Dependence of the band gap of Zn5Te4Se (I-4) on thickness of a film with (100) faces

A search was made for the thickness of a film with (100) faces that brought the band gap of Zn5Te4Se (I-4) to 1.143 eV, within 0.020 eV, using calculations with PBEsol in GPAW. Runs were possible only at the following settings: 4.7, 9.5, 14.2 and 18.9 Å.

The search began at 14.2 Å, where the result was 1.211 eV. The value was above the target. To establish the direction of change, a second run was made at 4.7 Å, and it gave 1.954 eV. The direction of the last step was wrong. A run on the other side, at 18.9 Å, gave 1.152 eV. This value satisfied the tolerance set for the target, and the search finished after three runs in total.

Every run mentioned above appears in the following table, arranged in the order of execution.

\begin{tabular}{lr}
\hline
thickness (Å) & band gap (eV) \\
\hline
14.2 & 1.211 \\
4.7 & 1.954 \\
18.9 & 1.152 \\
\hline
\end{tabular}